**A survey of films with (010) faces that contain phosphorus in pursuit of a target work function**

Calculations with PBEsol in the unnamed code are used to identify which of 9 films with (010) faces that contain phosphorus reaches a work function of 4.67 eV, within 0.02 eV. The candidates are treated one at a time. The following table gives the mean nearest-neighbour distance for every candidate, taken from earlier calculations.

```
candidate	crystal structure	film	mean nearest-neighbour distance (Å)
Mn2CoNiP2(010)	P2_1/m	6.8 Å	2.220
Nb2AsP(010)	Pc	9.6 Å	2.495
RuPSe(010)	P2_1/c	11.8 Å	2.329
Nb10Sb6As9P5(010)	–	8 Å, Sb at the surface	2.552
AuPd2P(010)	–	7 Å, Au at the surface	2.317
NiAsP(010)	Pca2_1	11.1 Å	2.233
MnFeP2(010)	Pmn2_1	10.4 Å	2.232
TaAsP(010)	C2/m	8.3 Å	2.436
Nb2As3P(010)	Cm	8.3 Å	2.522
```

Among films with (010) faces that contain phosphorus, previous calculations indicate that a larger mean nearest-neighbour distance usually goes with a smaller work function. This trend informs which candidate to examine next.

The search starts with Nb10Sb6As9P5(010), which gives 4.50 eV. With the value below the target, Nb2AsP(010) is chosen for its smaller mean nearest-neighbour distance of 2.495 Å. Its result is 4.01 eV. Here the rule of thumb fails: Nb2AsP(010) moves the result away from the target, showing that the mean nearest-neighbour distance does not tell the whole story. The search carries on. Since the value is too low, the next candidate should have a smaller mean nearest-neighbour distance. Mn2CoNiP2(010), with 2.220 Å, gives 4.67 eV. This is the crystal the search was meant to find, and it took three runs to reach it.